# Finding the right biaxial strain in the (100) plane for a chosen mean nearest-neighbour distance in SiGe4 (C2/m)

At which biaxial strain in the (100) plane does the mean nearest-neighbour distance of SiGe4 (C2/m) reach 2.433 Å, within 0.002 Å? Calculations with PET-OMat-S in UPET can answer this. Runs were possible at a fixed set of settings only. These were -1.6, -0.8, 0, +0.8 and +1.6 %.

The search begins at 0 %, with a result of 2.442 Å.
The current value is too high. Here the physics helps, since stretching a crystal usually moves its atoms apart. The next setting is therefore -1.6 %. It gives 2.423 Å.
A linear estimate from the last two results points to about -0.76 %. We run the closest setting, -0.8 %, and get 2.433 Å.
The value is within the tolerance. No further runs are needed.